Search over thickness of a film with (110) faces for a target electron affinity of GaAs (zinc blende)

At which thickness of a film with (110) faces does the electron affinity of GaAs (zinc blende) come to 4.71 eV? The tolerance is 0.04 eV. Runs are done with r2SCAN in VASP 6.6.1. The choice is limited to 6.1, 10.2, 14.3 and 18.4 Å. Runs at other settings are not possible.

Run 1, at 14.3 Å: 4.09 eV. Below target. With one point the trend is unknown, so 18.4 Å is tried next. Result: 3.98 eV. The change was in the wrong direction. A run at 10.2 Å, on the other side, gives 4.10 eV. Right direction, too short a step. Next: 6.1 Å. Result: 4.74 eV. This is close enough. The search is complete after four runs.